For 10 crystals that contain bismuth, the effective electron mass is calculated successively with r2SCAN+D3(BJ) in VASP until one is found with a value of 0.28 mₑ, within 0.02 mₑ.

The band gaps of the candidates are known from previous calculations and are given below.

```
candidate           band gap (eV)
Bi3SbS8 (Cm)                1.364
Bi3SbTe6 (Cm)               0.573
BiI3 (R-3)                  2.748
Bi2Sb2Te5Se (C2/m)          0.300
Bi6Te3Se4S2 (Cm)            1.178
Bi2SeSCl2 (Pmc2_1)          2.151
Bi2S3 (C2/m)                1.008
Cs2AgBiBr6 (Fm-3m)          1.614
Bi4SeS3Cl4 (Pm)             2.105
Bi2Sb2Te5Se (Pm)            0.527
```

Prior results for crystals that contain bismuth suggest that the effective electron mass is mostly larger where the band gap is larger, and the search makes use of this relation.

Starting with Bi3SbTe6, the calculated effective electron mass amounts to 0.12 mₑ. Since the value falls short of the target, the search turns to a crystal with a larger band gap, namely Bi6Te3Se4S2 (1.178 eV). The result is 0.17 mₑ. A linear estimate from the last two results puts the target near a band gap of 2.509 eV. Of the candidates still available, BiI3, at 2.748 eV, is closest, and its calculation yields 0.58 mₑ. Joining the last two results by a straight line indicates a band gap of roughly 1.599 eV for the target. The nearest remaining candidate is Cs2AgBiBr6 (1.614 eV), which gives 0.29 mₑ. Accordingly, this is the crystal sought, and no further candidates need to be examined.